The question was which of 11 crystals that contain sulfur came to a volume per atom of 22.97 Å³, within 0.50 Å³. Candidates were calculated one after the other with LDA in CP2K. Listed below is the mean atomic mass of each candidate, known in advance.

```
candidate      structure  mean atomic mass (u)
MgCdTeS               Cm                  74.1
Co3Ni3Sn4S4           Cm                  68.3
Ge2SeS              R-3m                  64.1
GaAg2BSeS3            P1                  58.9
Mg3ZnSe2S2            C2                  45.0
Zn3Cd3SeS5          P3m1                  64.4
In8Te2Se3S3         P3m1                  94.2
ZnCd2Hg3Te3S3         Cm                 114.2
Ga4Se3S             P3m1                  68.5
FeS               P4/nmm                  44.0
Al2SeS               R3m                  41.2
```

Earlier results for crystals that contain sulfur showed that those with a higher mean atomic mass mostly had a larger volume per atom. This guided the choice of candidates.

First candidate: GaAg2BSeS3. Its volume per atom came out as 18.45 Å³. Since the value was too low, the next candidate needed a higher mean atomic mass. MgCdTeS, at 74.1 u, was run and gave 27.77 Å³. A linear estimate gave a mean atomic mass of about 66.3 u for the target. Among the remaining crystals, Zn3Cd3SeS5 (64.4 u) came nearest. It gave 21.95 Å³. Result too low. Moved to a higher mean atomic mass with Ga4Se3S (68.5 u): 23.01 Å³. That matched the target of 22.97 Å³ within the tolerance, and the search among crystals stopped here.